### Finding the biaxial strain in the (001) plane at which FePtGe2 (P2_1) reaches a given in-plane stress

The task is to determine at which biaxial strain in the (001) plane the in-plane stress of FePtGe2 (P2_1) comes to −2.990 GPa within 0.200 GPa. Each run is a PET-OMat-S calculation in UPET 0.3.1. In this exercise the calculations can be carried out only at the settings -2.4, -1.2, +1.2 and +2.4 %, so the answer must be chosen from among these values.

The first run, at −1.2 %, gives −1.204 GPa. At this stage the value is too high. It is known that more stretching needs more tensile stress, and so the setting −2.4 % should bring the value closer to the target. The run gives −2.858 GPa. The result is within the tolerance of the target, so we stop here, having made two runs.